Among 14 crystals that contain oxygen, one with a mean nearest-neighbour distance of 1.8164 Å is wanted. Results within 0.0300 Å count as a match. The mean nearest-neighbour distance comes from PBEsol calculations in VASP 6.6.1, done for one candidate after another.

The mean atomic mass does not need to be calculated. The table lists it for every candidate.

```
candidate            mean atomic mass (u)
TaSb2PO10 (Amm2)                    43.96
AlNO4 (P3_121)                      17.50
BaZrGa2O6 (R32)                     46.40
P2O5 (Fdd2)                         20.28
TaVO4 (P-42_1m)                     49.31
YTaNbInO8 (P2)                      50.46
LiFePO4 (I-4)                       22.54
RbTlO (P4/nmm)                     101.95
ZnGe2O3 (C2/m)                      43.11
La3LuO6 (Cm)                        68.77
Na2CaV4O12 (P4/nbm)                 25.36
HfIn2GeO7 (Cm)                      53.89
Zr2HfTiO8 (P-4m2)                   44.73
MgZr2PbO6 (Pmm2)                    50.99
```

The choice of candidate follows earlier results. For crystals that contain oxygen, the mean atomic mass and the mean nearest-neighbour distance mostly rise together.

I started with YTaNbInO8. The calculation gives 1.9625 Å.

The value lies above the target. A crystal with a lower mean atomic mass is therefore next. This is ZnGe2O3, at 43.11 u. The result is 2.0012 Å.

The result for ZnGe2O3 is further from the target than before. The rule of thumb predicted the opposite. So the mean atomic mass does not explain everything. The search continues from here. Since the value is too high, the search moves to a lower mean atomic mass. The next candidate is Na2CaV4O12, with 25.36 u. It gives 1.8014 Å.

This crystal meets the target. No further candidates need to be checked.